Target: a mean nearest-neighbour distance of 2.443 Å ± 0.001 Å for GaIn2P3 (I-4m2). Setting varied: biaxial strain in the (001) plane. Method: PBEsol, run in VASP. The accessible settings are limited to -3, -2, -1 and 0 %.

A first run at 0 % yields 2.460 Å. So far the value is too high, and stretching a crystal usually moves its atoms apart. Hence the next run uses −1 %. Result: 2.451 Å.

A straight line through the last two runs reaches the target at about −1.9 %. The nearest available setting is −2 %, which gives 2.443 Å. The result is close enough to 2.443 Å, and the search is complete after three runs.

Every run made so far is collected below, earliest first.

```
strain (%)  mean nearest-neighbour distance (Å)
0                                         2.460
−1                                        2.451
−2                                        2.443
```